Let us find the biaxial strain in the (0001) plane at which In3Te2S (P-3m1) reaches a strain normal to the plane of 1.2 %, to within 0.2 %. We try settings one at a time, calculating each with VASP at the PBE level. The available settings are limited to -1.5, -0.75, +0.75 and +1.5 %.

Run one is at +0.75 % and yields -1.0 %. The value so far is too low. Since a crystal that is stretched in a plane usually gets thinner across it, the next setting should be -0.75 %. It gives 0.9 %. Since the last change went the right way but not far enough, the next setting is -1.5 %. It gives 1.8 %. Here the search runs out of settings. Between the neighbours -1.5 % and -0.75 % the result passes through 1.2 %, but neither lands within the tolerance. We report -0.75 % as the closest, with 0.9 %, and note that a straight line between the two results meets the target at about -1.00 %.